Among 8 crystals that contain niobium, one with a density of states near the Fermi level of 0.7 states/eV per atom, within 0.1 states/eV per atom, is sought. Candidates are calculated one at a time with PBEsol in VASP.

The following values of volume per atom for the candidates come from earlier calculations.

```
candidate    structure  volume per atom (Å³)
TiNbAl6         P4/mmm                  15.6
ZrNb2      cubic Laves                  19.5
Ta3Nb3Pb2          R32                  18.7
NbWMo5            Fmm2                  15.7
TaNb4N5           C2/m                  10.5
Sr2NbFeO6       P4/mmm                  12.2
NbCrMo2N4         P2/m                   9.6
NbCrSi3C5         P3m1                  11.1
```

The choice rests on earlier results for crystals that contain niobium, in which a larger volume per atom mostly comes with a higher density of states near the Fermi level.

Calculated first, Sr2NbFeO6 gives a density of states near the Fermi level of 0.3 states/eV per atom. Too low, so the search moves to a larger volume per atom. NbWMo5, at 15.7 Å³, gives 0.5 states/eV per atom. A straight line through the last two results puts the target at a volume per atom of about 19.2 Å³. Of those left, ZrNb2 comes nearest (19.5 Å³), and it gives 1.8 states/eV per atom. Since the value is too high, Ta3Nb3Pb2 follows, with its smaller volume per atom of 18.7 Å³. The result is 1.2 states/eV per atom. No untried candidate has a volume per atom between 15.7 Å³ and 18.7 Å³, which is where the results so far and the search rule put the wanted crystal. The search therefore stops. Its closest result was 0.5 states/eV per atom, for NbWMo5.